Task: find which of 13 crystals of three elements has a net spin moment per atom of 2.90 μB, within 0.10 μB. The net spin moment per atom is calculated for one candidate at a time, with PBE+U in VASP.

The table lists the volume per atom for each candidate, from earlier calculations.

```
candidate            volume per atom (Å³)
SrNi4O7 (C2/c)                      14.29
Na4CrF7 (F-43m)                     17.26
Gd2Ga3Ir (P6_3/mmc)                 19.38
Ni3As2O8 (Cmce)                     10.91
GdOsB2 (Pnma)                       12.82
NbNiO3 (P1)                         11.44
EuMn2Zn10 (Cmcm)                    16.48
Ti2V2O7 (Ima2)                      12.37
K2Ni6O7 (P4_2/mnm)                  12.18
Gd2AlGe2 (C2/c)                     22.04
GdCo9As2 (I4_1/amd)                 12.72
Zn4FeO5 (P1)                        12.60
MnCo7O12 (P-1)                       9.00
```

In earlier results for crystals of three elements, volume per atom and net spin moment per atom mostly rise together. A larger volume per atom points to a larger net spin moment per atom. The next candidate is picked on that basis. We start with EuMn2Zn10. Result: 1.09 μB. The value falls short. A crystal with a larger volume per atom should help. Gd2AlGe2, at 22.04 Å³, gives 2.96 μB. The target was 2.90 μB. This crystal meets it, so the search stops.